The target is a volume per atom of 22.5 Å³ for SrClF (P4/nmm), with a tolerance of 0.2 Å³. The setting varied is share of Sr replaced by Ba. Each run is a SevenNet-l3i5 calculation in SevenNet. Calculations can be run at 0, 25, 50, 75 and 100 % and at no other settings.

The first calculation is done at 0 %. It gives 20.4 Å³. The search began at the end of the range. That first value was too low. So the remaining settings all lie on one side. Next comes 50 %, which gives 22.5 Å³. This is within tolerance. The search ends at 50 %, with 22.5 Å³, after two runs.